Selecting from crystals that contain indium by shear modulus

We search among 11 crystals that contain indium for one with a shear modulus of 25.2 GPa within 3.0 GPa, computing one candidate after the other with MACE-MPA-0 in MACE.

Earlier calculations give the mean nearest-neighbour distance of each candidate, as the following table lists.

| candidate | mean nearest-neighbour distance (Å) |
|---|---|
| Sc3InO6 (R3) | 2.09 |
| In2Ni3Au (I4mm) | 2.56 |
| AlInAu6 (P4/mmm) | 2.89 |
| GaInSb2 (P-4m2) | 2.74 |
| Al4In2As5P (Cm) | 2.48 |
| In3Sb2P (I-4m2) | 2.74 |
| In2TeSe (Pmn2_1) | 2.74 |
| InCuGeSnO6 (R3) | 1.99 |
| ScZn3InO6 (R3m) | 2.02 |
| ZnAlInO4 (Imma) | 1.99 |
| AlIn4N5 (R3m) | 2.09 |

Among crystals that contain indium, a larger mean nearest-neighbour distance mostly goes with a lower shear modulus, according to earlier results. This guides our choice of candidates. We start with InCuGeSnO6, which gives 46.6 GPa. That is too high, so we take a crystal with a larger mean nearest-neighbour distance: Al4In2As5P, with 2.48 Å. It gives 30.2 GPa. A linear estimate from the last two results suggests a mean nearest-neighbour distance of roughly 2.63 Å. The closest remaining candidate is In2Ni3Au (2.56 Å), which yields 18.8 GPa. We now compare the remaining candidates with the range that the search rule and the results define: a mean nearest-neighbour distance between 2.48 Å and 2.56 Å. None of them lies inside it, and the search closes here. The nearest value so far is 30.2 GPa, for Al4In2As5P.